The following question is considered: which of 13 films with (11-20) faces has a surface energy of 2.12 J/m², within 0.05 J/m²? The surface energy is obtained with EAM in LAMMPS, one candidate after another.

Values of the mean nearest-neighbour distance are available from earlier calculations for all candidates and are summarised in the following table.

| candidate | crystal structure | film | mean nearest-neighbour distance (Å) |
|---|---|---|---|
| NiCu(11-20) | R-3m | 3.8 Å | 2.490 |
| Cu(11-20) | hcp | 6.4 Å | 2.513 |
| Al2CuAg(11-20) | P-6m2 | 4.3 Å | 2.636 |
| TiAlCu(11-20) | P3m1 | 5.6 Å | 2.628 |
| Ag3Au(11-20) | R-3m | 7.4 Å | 2.782 |
| TaCo2Cu(11-20) | P3m1 | 8.0 Å | 2.451 |
| TiAl(11-20) | WC type | 5.8 Å | 2.739 |
| Co2Ni2Pt(11-20) | R3m | 5.1 Å | 2.469 |
| Cu3Au(11-20) | R-3m | 6.7 Å | 2.520 |
| ZrAl(11-20) | WC type | 9.2 Å | 2.994 |
| TaWMo(11-20) | P3m1 | 9.1 Å | 2.729 |
| AuPd(11-20) | R-3m | 4.3 Å | 2.641 |
| NiAg(11-20) | WC type | 8.1 Å | 2.541 |

In earlier results for films with (11-20) faces, the surface energy mostly falls as the mean nearest-neighbour distance rises, a larger mean nearest-neighbour distance going with a lower surface energy. This trend guides the selection.

The first candidate is NiCu(11-20), for which a surface energy of 2.88 J/m² is obtained.

A crystal with a larger mean nearest-neighbour distance is needed because the last value is too high. The choice falls on TiAl(11-20) (mean nearest-neighbour distance 2.739 Å), which gives 1.26 J/m².

From a straight line through the two most recent results, a mean nearest-neighbour distance of about 2.607 Å is expected to meet the target. The next candidate is TiAlCu(11-20), whose mean nearest-neighbour distance of 2.628 Å comes closest, and the result is 1.42 J/m².

This result is too low, so a crystal with a smaller mean nearest-neighbour distance is taken next: Cu(11-20), with a mean nearest-neighbour distance of 2.513 Å. It gives 2.09 J/m².

This crystal meets the target of 2.12 J/m² within the tolerance and is thus the one that was sought. The search required four runs.